The task is to find, among 14 crystals that contain phosphorus, a crystal whose maximum zone-centre phonon frequency without LO shift is 441.0 cm⁻¹. A deviation of 10.0 cm⁻¹ is allowed. The calculations use LDA in CP2K 2026.2, one crystal after another.

The table lists the bulk modulus for each candidate. These values come from earlier calculations.

```
candidate	structure	bulk modulus (GPa)
Al3AsP2	I-4m2	83.78
GaAlP2	P3m1	89.16
AlIn2AsP2	I-4m2	72.37
AlInP2	P-4m2	79.73
AlGa3P4	P-4m2	89.78
AlIn3Sb3P	R3m	53.23
In4BAsP4	Imm2	77.32
AlB3P2N2	P-6m2	78.69
AlB2AsP2	I-4m2	126.22
Al4As3P	P-43m	77.81
Al2AsP	P-4m2	81.41
GaTlAsP	Pmm2	65.78
AlIn4AsP4	Imm2	71.67
ZrPCl	P3m1	36.08
```

Among crystals that contain phosphorus, a higher bulk modulus mostly goes with a higher maximum zone-centre phonon frequency without LO shift. This is known from earlier results, and it guides our choice. We start with AlB2AsP2. The result is 707.1 cm⁻¹. The value is above the target. The next candidate should have a lower bulk modulus. We take AlGa3P4, whose bulk modulus is 89.78 GPa. The result is 460.5 cm⁻¹. The last two results define a straight line. On it, the target falls at a bulk modulus of about 86.90 GPa. GaAlP2 comes closest, with 89.16 GPa, and gives 445.3 cm⁻¹. So this is the crystal we wanted. The search took three runs.